Screening crystals that contain selenium by minimum direct gap

Here 15 crystals that contain selenium are searched for a minimum direct gap of 0.732 eV, within 0.100 eV, with one candidate at a time calculated by PBE in CP2K. All structures had first been relaxed with r2SCAN.

The following table gives the known mean atomic mass of each candidate.

```
candidate        structure  mean atomic mass (u)
Mg6TeSeO12             R-3                    27
Ge6Sn2TeSe7             Pm                    85
MgSe           zinc blende                    52
Zr3HfSe8                P1                    90
Zn2Cd4Se3S3           P3m1                    76
Ge4SnTe4Se              Cm                   100
Mg3Zn2Cd3Se8            Pm                    73
Cd4Te2SeS               Pm                   102
Zn2CdHg3Se3S3         P31m                    98
Pb4Te2SeS               Pm                   149
Zr3TiSe2O6              Pm                    48
Cr4Se3S3                R3                    54
K2SeOF4               Cmcm                    31
Zn3Se2S             Cmc2_1                    64
Mg3Zn5Se8               Pm                    64
```

Earlier results for crystals that contain selenium show that those with a higher mean atomic mass mostly have a smaller minimum direct gap, which guides the choice among these candidates. The search starts with Zn2CdHg3Se3S3, which gives 0.166 eV. The value falls short, so the choice falls on a lower mean atomic mass: Zr3HfSe8 (90 u) yields 0.774 eV. Since this is within the tolerance of the target value, this crystal is the one that was looked for, found after two runs.